NbCoSb (half-Heusler): finding the biaxial strain in the (001) plane that gives a target minimum optical phonon frequency

This study searches for the biaxial strain in the (001) plane that brings the minimum optical phonon frequency of NbCoSb (half-Heusler) to 174.7 cm⁻¹, to within 1.0 cm⁻¹, using PET-OMAD-S calculations in UPET. Only the settings 0, +0.8, +1.6 and +2.4 % were available for the runs.

The search begins at 0 %, with a result of 191.9 cm⁻¹. The opening run sat at one end of the available settings, and the value it produced was too high. The remaining candidates all lie on one side, so +1.6 % comes next. Its result is 174.3 cm⁻¹.

The value is close enough to the target, and the search ends after two runs. Interpolation between the calculated runs gives about +1.564 % as the setting for exactly 174.7 cm⁻¹.